## Finding a crystal with a given minimum direct gap among crystals of space group Pm that contain sulfur

Which of 16 crystals of space group Pm that contain sulfur comes to a minimum direct gap of 1.4 eV, within 0.1 eV, is found by calculating the candidates one after another with PBEsol in VASP 6.6.1. Earlier calculations already provide the volume per atom of each candidate, as listed below.

| candidate | volume per atom (Å³) |
|---|---|
| La8Se3S3N4 | 24.4 |
| MgZn7S8 | 19.7 |
| Pb2TeS | 30.9 |
| ZnCd3Se2S2 | 24.9 |
| GeSnS2 | 21.2 |
| MgCd5Se3S3 | 26.1 |
| Zn4Se3S | 21.6 |
| MgHg3S4 | 24.7 |
| Zn6Cd2TeSeS6 | 22.0 |
| Na2H2SO | 14.0 |
| CdPbS2O6 | 13.5 |
| Zn2Pb2Te3S | 29.1 |
| Zr3HfS8 | 19.6 |
| Mg3CdHgSe4S | 26.4 |
| Y2Tl2S3O | 23.6 |
| MgZn4Hg3S8 | 21.9 |

Previous results for crystals of space group Pm that contain sulfur point to a pattern. Those with a larger volume per atom tend to have a smaller minimum direct gap, and this pattern steers the search. We start with Y2Tl2S3O. Its minimum direct gap is 1.8 eV. To bring the value down toward the target, we take MgCd5Se3S3, with a larger volume per atom of 26.1 Å³. Its result is 0.9 eV. Following a straight line through the latest pair of results gives a volume per atom of about 24.7 Å³. At 24.7 Å³, MgHg3S4 is the closest candidate left, and it gives 0.2 eV. Contrary to what the volume per atom suggested, MgHg3S4 takes the result further from the target. The rule of thumb has its limits, and we carry on. To bring the value up toward the target, we take La8Se3S3N4, with a smaller volume per atom of 24.4 Å³. Its result is 1.5 eV. This result is within the tolerance, and so this crystal is the answer to the search.